The mean nearest-neighbour distance of ZnBe3Se2S2 (R3m) is to reach 2.0850 Å, within 0.0020 Å, by a suitable choice of thickness of a film with (11-20) faces. Calculations with PBEsol in Quantum ESPRESSO 7.5 find it. Only the settings 3.6, 5.4, 7.2 and 9 Å can be used for runs.

The first run, at 9 Å, gives 2.1334 Å. Since the first run sat at the end of the range and came out too high, the search can move in one direction only. Step: 7.2 Å, giving 2.1230 Å. The last step went the right way but not far enough, so the next run is at 3.6 Å, further on. It gives 2.0845 Å. This is within the tolerance, and the search stops here, after three runs.

The table below collects each run in turn, from first to last.

| thickness (Å) | mean nearest-neighbour distance (Å) |
|---|---|
| 9 | 2.1334 |
| 7.2 | 2.1230 |
| 3.6 | 2.0845 |